Among 12 crystals of space group Pnma that contain oxygen, find one with a formation energy of -3.83 eV/atom to within 0.10 eV/atom. Each candidate needs its own PBEsol calculation in the unnamed plane-wave code. From earlier calculations we have the mean nearest-neighbour distance of all candidates. The table lists them.

| candidate | mean nearest-neighbour distance (Å) |
|---|---|
| GdScO3 | 2.115 |
| YTa3O9 | 1.989 |
| Cu2HIO | 1.726 |
| Cr2GeO4F2 | 1.836 |
| GaInO3 | 2.016 |
| LaTa3O9 | 1.998 |
| ThO2 | 2.325 |
| SnSO4 | 1.617 |
| Ag2HIO | 1.826 |
| ScTa3O9 | 1.978 |
| Sr3SiO | 2.657 |
| LaScO3 | 2.144 |

For crystals of space group Pnma that contain oxygen, earlier results link mean nearest-neighbour distance and formation energy. Where the mean nearest-neighbour distance is larger, the formation energy is mostly lower. That steers the search.

1. SnSO4 comes first. Its formation energy is -1.46 eV/atom.
2. Too high. The next candidate should have a larger mean nearest-neighbour distance. We take LaScO3 (2.144 Å), which gives -3.61 eV/atom.
3. This is above the target. Next comes ThO2, whose mean nearest-neighbour distance is larger: 2.325 Å. It gives -3.83 eV/atom.

The search ends here. This crystal is the one.